Among 14 point defects in crystals that contain arsenic, we search for one whose change in volume per atom is 2.59 % within 0.10 %. The candidates are calculated one by one with PET-OMat-S, using UPET 0.3.1. The table below gives the distance to the site's neighbours for each candidate, taken from earlier calculations.

```
candidate     crystal structure                                                                defect  mean distance to neighbours (Å)
Al3As2P                      Cm                                            Mg-doped, cell of 36 atoms                            2.559
AlInSbAs                     Pm                                            Pb-doped, cell of 32 atoms                            2.904
Ca2AsCl                    P3m1  Cu-doped, +1.5% biaxial strain in the (0001) plane, cell of 36 atoms                            2.735
Al4As3P                     R3m    Ga-doped, +3% biaxial strain in the (0001) plane, cell of 32 atoms                            2.486
TaSiAs                   P4/nmm                                            Mn-doped, cell of 24 atoms                            2.646
Al8SbAs7                     C2                                            Ga-doped, cell of 32 atoms                            2.530
Al6As5P                    P3m1                                            In-doped, cell of 36 atoms                            2.626
Cu3AsS4                  Pmn2_1                                            Ni-doped, cell of 32 atoms                            2.206
Al2Ga3As2P3                  Cm                                                              16.7% Hg                            2.607
CuAsS                      Pnma                                            Sb-doped, cell of 24 atoms                            2.612
Al2Ga5Sb4As3                R3m                                                                25% Te                            2.826
AlIn2Sb2As                 P3m1                                            Zn-doped, cell of 24 atoms                            2.602
BaCd2As2                  P-3m1                                                              16.7% Al                            2.601
Al3Ga2InAs6                  Pm                                            Si-doped, cell of 24 atoms                            2.459
```

For point defects in crystals that contain arsenic, earlier calculations show that the change in volume per atom is mostly larger where the distance to the site's neighbours is larger. We made use of this trend when choosing candidates.

The first candidate is Ni-doped Cu3AsS4, and its change in volume per atom comes out as -0.41 %.

The result is below the target. We therefore pick Ga-doped Al8SbAs7, whose distance to the site's neighbours is larger at 2.530 Å, and obtain 0.02 %.

The last result falls short, so we go to Al2Ga5Sb4As3 with 25% Te, where the distance to the site's neighbours is larger (2.826 Å). The calculation gives 2.11 %.

A straight-line estimate through the latest two results gives a distance to the site's neighbours of about 2.894 Å. Of the candidates not yet calculated, Pb-doped AlInSbAs lies nearest, at 2.904 Å, and yields 2.54 %.

This is the crystal we were looking for, so the search ends here.